We look for the pressure that gives CrReO6 (P4/mmm) a volume per atom of 12.59 Å³, within 0.03 Å³, using PBE calculations in the unnamed code. Runs can only be set up at the following settings: 0, 2.5, 5 and 10 GPa.

Starting at 0 GPa, the result is 12.72 Å³.

So far the result is too high, and it is known that pressure lowers the volume per atom. The search therefore continues with 5 GPa and obtains 12.44 Å³.

The last two runs, joined by a straight line, point to about 2.3 GPa. At 2.5 GPa, the nearest setting available, the result is 12.57 Å³.

This result lies within the tolerance, and the search ends here.

Below, each run appears in the order it was made.

```
pressure (GPa),volume per atom (Å³)
0,12.72
5,12.44
2.5,12.57
```